I ask at which thickness of a film with (100) faces the band gap of Na2BiSbO4 (C2) reaches 2.1 eV, within 0.1 eV, and answer this with PBE calculations in Quantum ESPRESSO. I could only run calculations at 5.9, 8.8, 11.8 and 14.7 Å, so the answer is restricted to these settings.

I begin at 14.7 Å, where I find 1.5 eV. I began at an extreme of the setting range and obtained a value below the target. That left settings on one side only, and I continued with 11.8 Å, which yielded 1.6 eV. The change was in the right direction yet too small. I move further, to 8.8 Å, and obtain 1.8 eV. Moving on in the same direction to 5.9 Å, since the last step fell short, I find 2.1 eV. This is close enough to 2.1 eV to meet the tolerance, and I stopped there.